I had 9 crystals of four elements and wanted one with a band gap of 0.78 eV, give or take 0.10 eV. Using vdW-DF-cx in SIESTA, I calculated the band gap for one candidate after another. All structures were first relaxed with HSE06, and the calculations start from those. Each candidate's mean atomic mass was available before the search:

| candidate | structure | mean atomic mass (u) |
|---|---|---|
| Zn4SiSn3P8 | C2 | 56 |
| Mg2CdHg2Te5 | C222 | 120 |
| La2MgSiO6 | R-3 | 43 |
| Mg4CdHg5Te10 | C2 | 124 |
| SnPb4TeSe4 | R3m | 139 |
| La2MgGeO6 | R-3 | 47 |
| Zr2HfTiO8 | Cmm2 | 45 |
| La2MgTiO6 | R-3 | 45 |
| Cu2SiSeS2 | Imm2 | 50 |

Among crystals of four elements, earlier results suggest that a higher mean atomic mass mostly goes with a smaller band gap. That gave me a way to choose.

I started with La2MgGeO6, which gives 4.42 eV. The value is too high, so the next candidate has a higher mean atomic mass: SnPb4TeSe4, at 139 u, giving 0.36 eV. The linear estimate from the last two results is a mean atomic mass of about 129 u. Mg4CdHg5Te10, with 124 u, is nearest among those left and gives 0.70 eV. This crystal fits the target of 0.78 eV, and I stopped there after three runs.